Question: at what biaxial strain in the (001) plane is the density of Cs2IBr (Heusler) equal to 4.570 g/cm³, within 0.010 g/cm³? Method: PBEsol calculations with VASP 6.6.1. Only the settings -1.6, -0.8, 0, +0.8 and +1.6 % are available for runs.

Start with 0 %: the result is 4.623 g/cm³.

Because stretching a crystal usually lowers its density, a value that is too high points to +0.8 %. That run gives 4.570 g/cm³. The result is within the tolerance, so no more runs are needed. The search took two runs.